We look for a crystal among 14 crystals of three elements with a volume per atom of 16.38 Å³, to within 0.80 Å³. Each candidate is calculated separately, using PBEsol in VASP.

Each candidate's mean atomic mass is known in advance. The values are:

```
candidate          mean atomic mass (u)
Mn2PdRu (P4/mmm)                     79
HfAl2O5 (Cmcm)                       39
TiZn2Ni (P4/mmm)                     59
Hf2InN (P6_3/mmc)                   121
BaAlAg2 (R-3m)                       95
GaIn3Te4 (I-42m)                    116
YAl5N6 (P-3m1)                       26
Y2SO2 (P-3m1)                        48
Cd4Te3Se (Amm2)                     114
Ta2SN (Amm2)                        102
Na6ZnCd2 (C2/m)                      48
Al3InN4 (Pmmm)                       31
NbWB2 (Amm2)                         75
Cu3AgPt2 (Pm)                       115
```

The search is guided by a trend seen in earlier results for crystals of three elements. Those with a higher mean atomic mass mostly also have a larger volume per atom.

The search begins with YAl5N6, whose volume per atom is 9.25 Å³. The target lies above this result, so the search continues with Y2SO2, which has a higher mean atomic mass of 48 u. It yields 16.01 Å³. This crystal therefore meets the target of 16.38 Å³, and the search is complete after two runs.